## Picking a candidate from crystals that contain nitrogen with a given Debye temperature

The question is which of 14 crystals that contain nitrogen has a Debye temperature of 661.19 K, within 20.00 K. The Debye temperature is calculated with MACE-MPA-0+D3(BJ) in MACE, one candidate at a time. The mean atomic mass is already known for every candidate, as listed below.

```
candidate    structure  mean atomic mass (u)
ZrTi5N4O6           Cm                    30
ScAl2InN4         Pmmm                    34
Al5GaN6           P3m1                    24
InN           wurtzite                    64
YAl2Ga2InN6         P1                    40
ZrSiN2O             Cc                    33
In4As2PN           I-4                    82
Sc7AlN8           Fmm2                    28
AlN           wurtzite                    20
AlGa2N3           Imm2                    35
Sc4GaN5           R-3m                    32
Sc3In2N5          R-3m                    43
ScInN2            P3m1                    47
AlIn5P2N4           Cm                    60
```

Among crystals that contain nitrogen, a higher mean atomic mass has mostly gone together with a lower Debye temperature in earlier results, and we can use that to pick candidates.

Starting with Al5GaN6, the result is 807.63 K. That is too high, so the next candidate should have a higher mean atomic mass: AlGa2N3, with 35 u. It gives 658.75 K. So this crystal is the one, found after two runs.